Determination of the strain along [001] under uniaxial stress that yields a target minimum optical phonon frequency in AlRu (CsCl type)

We determine the strain along [001] under uniaxial stress at which the minimum optical phonon frequency of AlRu (CsCl type) reaches 304.08 cm⁻¹ to within 0.80 cm⁻¹, using PBE calculations performed with Quantum ESPRESSO. Runs could be performed exclusively at -2.4, -1.2, +1.2 and +2.4 %, and no intermediate settings were considered.

A first calculation is made at -1.2 %, giving 311.12 cm⁻¹. Because the value is too high and one run alone does not reveal which way to proceed, a second calculation at +1.2 % is carried out. It returns 306.77 cm⁻¹. A linear estimate from the last two runs gives about +2.7 %. The nearest setting that can be used is +2.4 %, yielding 302.57 cm⁻¹. The search concludes without a suitable setting. Between the neighbouring settings +1.2 % and +2.4 % the result passes through the target of 304.08 cm⁻¹, yet neither value is within the tolerance. Of the two, +2.4 % comes closest, with 302.57 cm⁻¹, and a linear estimate places the target at roughly +2.0 %.